Using r2SCAN in GPAW 26.7.0, we look for the biaxial strain in the (001) plane that brings the density of BaCu2Se2 (I4/mmm) to 6.491 g/cm³, within 0.006 g/cm³. You may choose only among -1.5, -1, -0.5 and 0 %, since no other settings can be run.

At 0 %, the first run gives a value of 6.457 g/cm³. To correct a value that is too low, we use the fact that stretching a crystal usually lowers its density. This leads to -0.5 %, and the run gives 6.494 g/cm³. This is within the tolerance, so the search ends after two runs. An interpolation between the runs places the exact value of 6.491 g/cm³ near -0.459 %.